Which of the crystals of space group I4_1/amd has the desired density?

Our goal is a density of 4.426 g/cm³, within 0.300 g/cm³, and the candidates are 14 crystals of space group I4_1/amd. Each is calculated separately with PBE using the unnamed code.

We already have the mean atomic mass for all candidates, and it is listed below.

```
candidate	mean atomic mass (u)
GeSn2	103
PbF2	82
SnC2	48
PdIrSi4	68
BBr2	57
Si3P4	30
CaC4O4	17
Zr	91
BeTe2	88
Pt	195
Nb2Br	89
Ru	101
Gd2O	110
Mo2Si	73
```

Among crystals of space group I4_1/amd, a higher mean atomic mass has mostly gone together with a higher density in earlier results, and the search uses this to decide which candidate to try.

For the first candidate, BeTe2, the density is found to be 6.372 g/cm³.

That result is too high, so a crystal with a lower mean atomic mass comes next: PdIrSi4, whose mean atomic mass is 68 u. It gives 7.172 g/cm³.

With PdIrSi4, the value moved away from the target rather than toward it. This shows that the mean atomic mass is not the only factor, and the search goes on. Being above the target, the result points toward a lower mean atomic mass, so we calculate SnC2 (48 u) and find 4.385 g/cm³.

This is within the tolerance around the target of 4.426 g/cm³, so the crystal sought has been found.